The goal is a crystal with an effective electron mass of 0.20 mₑ, within 0.02 mₑ. The candidates are 12 crystals that contain phosphorus. We compute them one after another with PBE+D3(BJ) in VASP 6.6.1. Previous calculations provide the band gap for all candidates. The table below collects them.

| candidate | structure | band gap (eV) |
|---|---|---|
| AsPBr4N2 | Cm | 2.1 |
| AlInPCl | R3m | 0.5 |
| GaAlP2 | P3m1 | 1.5 |
| Ga2PBr | R3m | 1.2 |
| Ca6P3Br2Cl | P31m | 1.9 |
| P2Se3 | Pnma | 0.3 |
| Al4Ga2Sb3P3 | Pm | 0.4 |
| CaMgPI | R3m | 1.8 |
| AlPTe2S2 | C2 | 0.5 |
| LiInPCl | R3m | 1.0 |
| Ga3P3H2 | R3m | 1.4 |
| GeP | C2/m | 0.3 |

In earlier results for crystals that contain phosphorus, a larger band gap usually accompanies a larger effective electron mass. Candidates are chosen with this in mind.

The search begins with Ca6P3Br2Cl. Its effective electron mass is 0.76 mₑ. The value lies above the target, so we move to a smaller band gap. Ga3P3H2 has 1.4 eV and gives 0.21 mₑ. With this result inside the tolerance, the search identifies this crystal and stops.